This brief looks among 9 crystals that contain indium for one with a band gap of 1.16 eV, with a tolerance of 0.10 eV. Runs use PBE+D3 in SIESTA 5.4.2, one candidate at a time. All calculations start from structures relaxed with PBEsol.

For guidance, here is the mean atomic mass of each candidate, known beforehand.

| candidate | structure | mean atomic mass (u) |
|---|---|---|
| Al3In2As2P3 | Cm | 55 |
| ZnIn2Se4 | Aem2 | 87 |
| Ga4InN5 | R-3m | 46 |
| AlInCu2O4 | P-6m2 | 42 |
| GaIn5N6 | P3m1 | 61 |
| Ga2InP3 | I-4m2 | 58 |
| In2SiGeO7 | Cm | 40 |
| In5BiSb4 | R3m | 127 |
| Al2GaInO6 | R3 | 33 |

For crystals that contain indium, earlier results show mean atomic mass and band gap mostly moving in opposite directions: a higher mean atomic mass usually means a smaller band gap. I pick candidates accordingly.

I start with GaIn5N6, which gives 0.00 eV. Since the value falls short, I move to a lower mean atomic mass and choose Al2GaInO6 (33 u). The result is 3.21 eV. Fitting a straight line to the last two results gives a mean atomic mass of about 51 u. The nearest candidate left is Al3In2As2P3, at 55 u, which gives 1.10 eV. This is the crystal I was looking for, so the search ends here.